The aim was to find the biaxial strain in the (10-10) plane that brings the mean nearest-neighbour distance of Al6Sb2As3P (P3m1) to 2.505 Å, within 0.001 Å. The calculations used SevenNet-l3i5 in SevenNet 0.13.0. Only the settings -0.8, 0, +0.8 and +1.6 % can be computed.

The starting point was 0 %, which gave 2.499 Å.

So far the result is too low. It is known that stretching a crystal usually moves its atoms apart. The search therefore moves to +0.8 %. There the value is 2.505 Å. This meets the tolerance. In total, the search required two runs.